We seek the pressure for which the minimum direct gap of CaMg2HgO4 (R3m) equals 2.956 eV within 0.020 eV. The calculations are done with HSE06 using the unnamed code. The geometries used here come from an earlier relaxation with PBE+D3(BJ). Calculations could be carried out at 0, 5, 10, 15 and 20 GPa and at no other settings.

We begin at 0 GPa. The result is 2.688 eV.

Since the first setting lies at one end of the range, a result that is too low leaves only one side open. The search moves to 10 GPa. This run gives 2.955 eV. The result is within the tolerance. No further runs are needed.